Films that contain scandium: a search by density of states near the Fermi level

Which of these 14 films that contain scandium has a density of states near the Fermi level of 2.87 states/eV per atom, within 0.10 states/eV per atom? We calculate the density of states near the Fermi level for one candidate at a time, using PBEsol in the unnamed plane-wave code. Earlier calculations give us the mean nearest-neighbour distance of every candidate, listed here:

\begin{tabular}{lrrr}
\hline
candidate & crystal structure & film & mean nearest-neighbour distance (Å) \\
\hline
Sc2Pt3Si2(010) & – & 13 Å, Sc at the surface & 2.52 \\
La3Sc(100) & Imm2 & 3.6 Å & 3.44 \\
Y2Sc4Pt9Si6(010) & – & 13 Å, Y at the surface & 2.52 \\
YScSb(100) & P4/nmm & 10.7 Å & 3.02 \\
ScGa3C3(11-20) & P-6m2 & 5.1 Å & 1.98 \\
ScVSi4(110) & – & 8 Å, Sc at the surface & 2.47 \\
ScHfCu2(110) & P4/mmm & 9.0 Å & 2.62 \\
ScAgGe(10-10) & P-62m & 9.8 Å & 2.67 \\
La3Sc2InCu6(110) & – & 7 Å, Sc at the surface & 2.82 \\
ScVSn2(100) & Pmn2\_1 & 4.2 Å & 2.84 \\
AcLaSc2(111) & – & 9 Å, Sc at the surface & 3.38 \\
ScInCu(11-20) & P6\_3/mmc & 9.0 Å & 2.69 \\
PrSc2(0001) & – & 8 Å, Sc at the surface & 3.11 \\
ScMnGa2Ni4(100) & – & 8 Å, Sc at the surface & 2.45 \\
\hline
\end{tabular}

To choose well, we use what earlier results show for films that contain scandium, namely that a larger mean nearest-neighbour distance mostly comes with a higher density of states near the Fermi level. We begin with ScInCu(11-20), and the result is 0.86 states/eV per atom. Too low. So we look for a larger mean nearest-neighbour distance and choose La3Sc(100), at 3.44 Å. Its result is 2.82 states/eV per atom. This is the one we were after, with the target of 2.87 states/eV per atom met, and the search ends after two runs.